The search concerns 10 crystals that contain aluminium, and the goal is a maximum zone-centre phonon frequency without LO shift of 386.7 cm⁻¹, within 6.0 cm⁻¹. With r2SCAN in the unnamed code, the candidates are calculated one at a time.

Each candidate has a bulk modulus known from earlier calculations. These values appear in the following table.

```json
[
  {"candidate": "TiAlRu", "structure": "I4mm", "bulk modulus (GPa)": 173.3},
  {"candidate": "Zn2AlAgTe4", "structure": "I-42m", "bulk modulus (GPa)": 48.7},
  {"candidate": "AlIn", "structure": "R-3m", "bulk modulus (GPa)": 52.1},
  {"candidate": "Al3AsP2", "structure": "P3m1", "bulk modulus (GPa)": 85.4},
  {"candidate": "TiAl2Ag", "structure": "P-6m2", "bulk modulus (GPa)": 114.5},
  {"candidate": "Al5Sb4As", "structure": "I-4", "bulk modulus (GPa)": 59.1},
  {"candidate": "AlRu2Mo", "structure": "Heusler", "bulk modulus (GPa)": 262.0},
  {"candidate": "BaAl2", "structure": "P4/nmm", "bulk modulus (GPa)": 26.2},
  {"candidate": "SrAl2Ga2", "structure": "P-3m1", "bulk modulus (GPa)": 48.1},
  {"candidate": "Al3CoAg", "structure": "P3m1", "bulk modulus (GPa)": 125.9}
]
```

Previous results for crystals that contain aluminium indicate that a higher bulk modulus mostly comes with a higher maximum zone-centre phonon frequency without LO shift. Candidates are chosen with this in mind. A first calculation, for SrAl2Ga2, yields a maximum zone-centre phonon frequency without LO shift of 253.2 cm⁻¹. With the last value too low, TiAlRu is taken next, as its bulk modulus (173.3 GPa) is higher. The calculation yields 390.8 cm⁻¹. With this result inside the tolerance, the search among the crystals stops here.